Target: a minimum direct gap of 7.89 eV for SiO2 (P3_121), with a tolerance of 0.01 eV. We vary the biaxial strain in the (0001) plane and calculate each case with HSE06 in VASP. The atoms sit where a prior PBE relaxation put them. Any run has to use one of -1.5, -0.75, 0, +0.75 and +1.5 %. Settings in between are not available.

Starting from +0.75 %, we obtain 7.79 eV. Too low, and with a single point the direction is unclear. A second run at 0 % gives 7.83 eV. Right direction, too short a step. At -0.75 %, further on, we get 7.86 eV. The linear estimate from the last two runs is about -1.50 %. The nearest setting we can use is -1.5 %: 7.89 eV. That lands within the tolerance around the target 7.89 eV, and we stop.

For reference, the table collects all runs from above in the order they were carried out.

```
strain (%)  minimum direct gap (eV)
0.75                           7.79
0                              7.83
-0.75                          7.86
-1.5                           7.89
```